The question addressed was which of 8 crystals of space group Pm-3m that contain oxygen would have a formation energy of -0.998 eV/atom with a tolerance of 0.020 eV/atom. Calculations with vdW-DF-C09 in SIESTA were performed on one candidate at a time.

Previously calculated values of the mean nearest-neighbour distance for the candidates were as follows.

| candidate | mean nearest-neighbour distance (Å) |
|---|---|
| Ca3SiO | 2.52 |
| ZnCu3O4 | 2.10 |
| Sc3CuO | 2.32 |
| Zn3CuO4 | 2.12 |
| Sr3SiO | 2.70 |
| MgSc3O | 2.41 |
| Mg3SiO | 2.29 |
| Sr3VO4 | 2.48 |

Earlier results for crystals of space group Pm-3m that contain oxygen showed that those with a larger mean nearest-neighbour distance mostly had a lower formation energy, and this guided the choice of candidates.

Starting with Mg3SiO, the calculation gave -1.131 eV/atom. The value lay below the target, so the search moved to a smaller mean nearest-neighbour distance. For Zn3CuO4, with 2.12 Å, the calculation gave -1.490 eV/atom. The result for Zn3CuO4 moved away from the target, contrary to the rule of thumb, which showed that the mean nearest-neighbour distance was not the only factor. To raise the result, a candidate with a smaller mean nearest-neighbour distance was selected, namely ZnCu3O4 (2.10 Å). It gave -0.990 eV/atom. This crystal satisfied the requirement of -0.998 eV/atom, and the search closed after three runs.